To find a crystal among 10 crystals that contain lithium with a longitudinal speed of sound of 6.0 km/s (within 0.1 km/s), I calculated candidates one at a time using PBEsol in VASP 6.6.1. The mean atomic mass is already known for every candidate, as listed below.

| candidate | structure | mean atomic mass (u) |
|---|---|---|
| LiAg3 | Cu3Au type | 83 |
| Li2TlPb | Heusler | 106 |
| Li2S | P6_3/mmc | 15 |
| Li2LuYF8 | I-4 | 36 |
| LiSiBS4 | I-4 | 25 |
| LiAsSe2 | C2/m | 60 |
| Li2MgZnAs2 | P-4m2 | 42 |
| Li3Sb | Fm-3m | 36 |
| LiIn3As2Se2 | P-4m2 | 82 |
| LiPb | P4/mmm | 107 |

Going by earlier results for crystals that contain lithium, those with a higher mean atomic mass mostly have a lower longitudinal speed of sound. This guides which one to try.

I began with Li3Sb and got a longitudinal speed of sound of 4.5 km/s. Too low. Moving to a lower mean atomic mass, the next candidate is Li2S at 15 u, giving 6.7 km/s. A straight line through the last two results puts the target at a mean atomic mass of about 22 u. Of those left, LiSiBS4 comes nearest (25 u), and it gives 6.0 km/s. Close enough: this is the crystal that was wanted.